# Search for a specified work function in films with (100) faces

This section identifies which of 11 films with (100) faces reaches a work function of 4.42 eV to within 0.07 eV. Each candidate is calculated in turn with PBEsol in SIESTA. Earlier calculations give the mean nearest-neighbour distance for every candidate, as listed in the following table.

| candidate | crystal structure | film | mean nearest-neighbour distance (Å) |
|---|---|---|---|
| NiCu2Ag(100) | I-4m2 | 5.5 Å | 2.531 |
| NbMo(100) | P2/m | 6.5 Å | 2.624 |
| YPt(100) | Pnma | 10.4 Å | 2.828 |
| CrP(100) | – | 8 Å, P at the surface | 2.287 |
| KNi2Se2(100) | I4/mmm | 7.8 Å | 2.509 |
| Cd2TeSe(100) | P4/nmm | 6.2 Å | 2.778 |
| TiCu(100) | P4/nmm | 9.4 Å | 2.534 |
| W4Mo(100) | – | 13 Å, W at the surface | 2.626 |
| Cr3SbP2(100) | – | 8 Å, Sb at the surface | 2.355 |
| HfGaNi2As(100) | I4mm | 5.7 Å | 2.382 |
| NiPt2Te2S(100) | – | 8 Å, S at the surface | 2.450 |

Earlier results for films with (100) faces show that those with a larger mean nearest-neighbour distance mostly have a smaller work function. This guides the choice of candidates. We start with CrP(100), which gives 4.94 eV. To lower the result, we select HfGaNi2As(100), with a larger mean nearest-neighbour distance of 2.382 Å. Its value is 4.21 eV. A straight line through the two most recent results meets the target at a mean nearest-neighbour distance near 2.355 Å. The nearest remaining candidate, Cr3SbP2(100) with 2.355 Å, gives 4.40 eV. With a result matching 4.42 eV, this crystal is the one sought, identified after three runs.